The question is at which strain along [100] under uniaxial stress the density of Nb4MnC2S4 (P2/m) reaches 6.23 g/cm³, within 0.01 g/cm³. I answered it with PBEsol calculations in GPAW 26.7.0. The calculations can only be done at 0, +1, +2 and +3 %. Any answer has to come from that set.

I started at 0 % and got 6.30 g/cm³. The value so far is too high. Since stretching a crystal usually lowers its density, the next setting to try is +2 %, which gave 6.23 g/cm³. This one is inside the tolerance, which ends the search.